To find which of 15 single layers reaches an electron affinity of 4.081 eV within 0.100 eV, candidates are calculated in turn with PBE+SOC in GPAW 26.7.0. All crystals were first relaxed with PBEsol, and the calculations were then performed on the relaxed structures.

The table below gives the band gap of each candidate, taken from earlier calculations.

\begin{tabular}{lr}
\hline
candidate & band gap (eV) \\
\hline
CaHBr & 4.19 \\
Hf2TeSe3 & 0.00 \\
HfSn2Se6 & 0.16 \\
CaHI & 3.62 \\
MgO & 2.98 \\
MoTe2 & 1.04 \\
Zr2SeS3 & 0.69 \\
ZnCdF4 & 3.96 \\
SnO & 3.05 \\
Hf2Se3S & 0.36 \\
VReS4 & 1.19 \\
MoS2 & 1.71 \\
ZrSe2 & 0.22 \\
Zr2HfSe6 & 0.23 \\
HfSeS & 0.45 \\
\hline
\end{tabular}

In earlier results for single layers, candidates with a larger band gap have mostly had a smaller electron affinity. This is used here to narrow the choice.

The first candidate is ZrSe2, and its electron affinity comes out as 5.120 eV.

Since the last result is too high, MoS2 is chosen next for its larger band gap of 1.71 eV. The calculation gives 4.146 eV.

This is the crystal the search was looking for, so no further candidates need to be checked.